This search looks for the biaxial strain in the (001) plane that gives Si2GeO6 (C222) a band gap of 6.30 eV, to within 0.01 eV. Each run is an HSE06@PBE calculation in GPAW. The calculations used structures relaxed beforehand with PBE. The possible settings are 0, +0.75, +1.5 and +2.25 %. Values between them were not calculated.

The first run is made at +1.5 %. The result is 6.35 eV. This is too high. One run does not show which way to go. A second run is made at 0 %. It gives 6.42 eV. The last two runs define a straight line. It meets the target at about +2.57 %. The next run is at +2.25 %, the nearest setting. The result is 6.30 eV. This is within the tolerance, and the search ended.